This entry tracks a search for the biaxial strain in the (111) plane that brings the maximum atomic spin moment of MnNi6Pt (Fm-3m) to 3.389 μB, within 0.006 μB, using PBEsol calculations in VASP. Calculations are available only at the following settings: -1.2, 0, +1.2 and +2.4 %.

Starting from 0 %, the first result is 3.431 μB. The value is above the target. With only one point the direction is not yet known, so we tried +2.4 % next and got 3.504 μB.

A straight line through the last two runs reaches the target at about −1.4 %. The nearest available setting is −1.2 %, which gives 3.387 μB. That is close enough to the target of 3.389 μB, and the search ends.